### Tuning the density of NbH (I4/mmm) by biaxial strain in the (001) plane

I want to find the biaxial strain in the (001) plane at which NbH (I4/mmm) has a density of 7.81 g/cm³, within 0.01 g/cm³. For this, I run r2SCAN calculations in VASP. The protocol allows runs at -1.5, -0.75, 0, +0.75 and +1.5 % and at no other settings.

Run 1 is at +0.75 %. It gives 7.69 g/cm³. The last run left the value too low. Given that stretching a crystal usually lowers its density, the next setting should be 0 %. With it I get 7.75 g/cm³.

The linear estimate from the last two runs is about −0.75 %. The closest setting is −0.75 %. It gives 7.81 g/cm³. That meets the target of 7.81 g/cm³ within the tolerance, and the search ends after three runs.

The table below lists all runs described above, in the order in which I made them.

```
strain (%)  density (g/cm³)
0.75                   7.69
0                      7.75
−0.75                  7.81
```